I looked for the share of Ag replaced by Na at which the mean nearest-neighbour distance of TaAg2SbO6 (R-3) comes to 2.077 Å, within 0.001 Å, using PBE in VASP. Runs are possible only at 0, 25, 50, 75 and 100 %.

The first setting is 0 %. The result is 2.089 Å. With the first run at the limit of the range giving a value that was too high, every remaining setting lies on one side of it. Next in line was 25 %, which gave 2.084 Å.

A straight line through the last two runs reaches the target at about 60 %. The nearest available setting is 50 %, which gives 2.081 Å. From a straight line through the last two points, the target falls at about 83 %. At 75 %, the nearest setting, the result is 2.077 Å. The result is within the tolerance. The search is finished after four runs.